### Finding a desired shear modulus among crystals of space group P4/mmm that contain nitrogen

This search covers 11 crystals of space group P4/mmm that contain nitrogen. We seek a shear modulus of 120.1 GPa within 5.0 GPa. Each candidate is calculated in turn with PET-MAD-S 1.6 in UPET 0.3.1. Earlier calculations provide the following values of formation energy.

```
candidate  formation energy (eV/atom)
TiInN2                          -0.70
YAlN2                           -1.24
Sc2CN                           -1.25
KWN2F                           -1.02
ZrHfN2                          -1.94
ZrHfCN                          -1.57
TaRuCN                          -0.17
Hf2CN                           -1.58
ScAlN2                          -1.67
Sn2SN                            0.42
CsMg4AsN2                       -0.58
```

For crystals of space group P4/mmm that contain nitrogen, formation energy and shear modulus mostly move in opposite directions in earlier results. A higher formation energy therefore suggests a lower shear modulus.

1. A first calculation, for ScAlN2, gives 186.2 GPa.
2. Too high, so a crystal with a higher formation energy is tried: TiInN2, at -0.70 eV/atom, which gives 120.1 GPa.

This crystal matches the target of 120.1 GPa. No further candidates are needed.